This entry searches 13 crystals of two elements for a maximum zone-centre phonon frequency without LO shift of 134.4 cm⁻¹. A deviation of 20.0 cm⁻¹ is accepted. Each candidate is calculated in turn with LDA+SOC in the unnamed code. The following table lists each candidate with its mean atomic mass.

```
candidate,mean atomic mass (u)
PtPb2 (fluorite),203
TaPd (CsCl type),144
ScTe (rock salt),86
ScS (rock salt),39
ScP (rock salt),38
SnC (zinc blende),65
InP (zinc blende),73
In2Pt (antifluorite),142
WS2 (P6_3/mmc),83
TaC (zinc blende),96
MoC (zinc blende),54
TiC (zinc blende),30
WSi2 (I4/mmm),80
```

This search draws on earlier results for crystals of two elements. In those, the maximum zone-centre phonon frequency without LO shift was mostly lower when the mean atomic mass was higher. The next candidate is chosen accordingly.

First, WS2 is calculated. It gives 440.6 cm⁻¹. This is above the target. The next candidate should have a higher mean atomic mass. The choice is TaPd (144 u), which gives 95.3 cm⁻¹. The linear estimate from the last two results is a mean atomic mass of roughly 137 u. In2Pt, with 142 u, is the closest of those left, and its result is 145.8 cm⁻¹. With this result the search is complete after three runs. This crystal is the answer.